# Finding the pressure that gives LiC (Immm) a chosen lattice parameter b

My aim was to find the pressure for which the lattice parameter b of LiC (Immm) comes to 4.7521 Å with an accuracy of 0.0070 Å. I did this with r2SCAN in GPAW 26.7.0. My calculations are limited to the settings 0, 2, 4 and 8 GPa.

I began with a run at 0 GPa, which gave 4.8367 Å. The value so far was too high. Since pressure usually shortens the lattice parameters, I moved to 4 GPa, which gave 4.7561 Å. The result is within the tolerance, which ended the search after two runs.